### Which of the crystals that contain gold has the Fermi velocity I was after

I searched 9 crystals that contain gold for a Fermi velocity of 3.42 ×10⁵ m/s, with a tolerance of 0.20 ×10⁵ m/s, calculating one candidate at a time with BEEF-vdW in VASP. The table below lists the volume per atom of every candidate, as known from earlier calculations.

| candidate | volume per atom (Å³) |
|---|---|
| AuPt (CsCl type) | 17.3 |
| AuPd3 (I4/mmm) | 16.4 |
| YAu2 (I4/mmm) | 21.8 |
| NiAu (CsCl type) | 14.7 |
| Au3Pt (Cu3Au type) | 17.9 |
| AuPd (CsCl type) | 17.3 |
| AuPt3 (I4/mmm) | 16.5 |
| NbAu2 (I4/mmm) | 18.1 |
| HfAu2 (I4/mmm) | 19.0 |

Among crystals that contain gold, a larger volume per atom has mostly gone with a higher Fermi velocity in earlier results. I relied on that when picking candidates. For YAu2, my first candidate, the Fermi velocity is 6.35 ×10⁵ m/s. Since the value is too high, the next choice is NbAu2, whose volume per atom is smaller at 18.1 Å³. The result is 3.29 ×10⁵ m/s. So this crystal is the answer, after two runs.